# Finding the biaxial strain in the (001) plane at which Si5GeN8 (Pm) reaches a target effective electron mass

At what biaxial strain in the (001) plane is the effective electron mass of Si5GeN8 (Pm) 1.040 mₑ, to within 0.010 mₑ? We find out with GFN1-xTB calculations in tblite 0.8.0. Runs are possible only at 0, +1.5, +3 and +4.5 %.

The first run, at 0 %, gives 0.888 mₑ.

The opening run takes an extreme setting. Its value comes out too low, so only the settings on one side stay in play. Next is +3 %, which gives 1.040 mₑ.

The value falls within the tolerance. No further run is needed.